The question is at what biaxial strain in the (001) plane the strain normal to the plane of CoNi2Cu (C2/m) equals -2.05 %, give or take 0.20 %. Each run is a PBEsol calculation in VASP. Calculations can be done at -2, -1, +1 and +2 % and at no other setting.

A first run at -2 % comes out at 2.04 %. So far the result is too high. We know that a crystal that is stretched in a plane usually gets thinner across it. That points to -1 %, which gives 1.00 %. The last two runs, joined by a straight line, point to about +1.9 %. So the next run is at +2 %, the nearest setting available, and it gives -1.98 %. That matches -2.05 % within the tolerance, so no more runs are needed.